**Searching crystals that contain nitrogen for one with the wanted density**

Here is how I searched 8 crystals that contain nitrogen for a density of 4.862 g/cm³, to within 0.090 g/cm³. Each candidate was calculated separately with optB88-vdW in CP2K 2026.2. The table below gives the mean atomic mass of each candidate, known before the search.

| candidate | mean atomic mass (u) |
|---|---|
| Sc6InN7 (R-3m) | 34.5 |
| CdSiN2 (P3m1) | 42.1 |
| ZrTi3N4 (R-3m) | 36.4 |
| Ga5BAs2N4 (P3m1) | 47.1 |
| HfTiNbN3 (P3m1) | 60.2 |
| ZrIN (R-3m) | 77.4 |
| LiH2NO3 (P2_1/c) | 10.1 |
| Ti2BrN2Cl (Pmm2) | 39.9 |

For crystals that contain nitrogen, previous results suggest that a higher mean atomic mass tends to mean a higher density, and I picked candidates accordingly.

First up was ZrTi3N4, at 5.879 g/cm³.

Too high. Next I took Sc6InN7, whose mean atomic mass is lower (34.5 u), and got 4.901 g/cm³.

So this is the crystal I was looking for, and I stopped after two runs.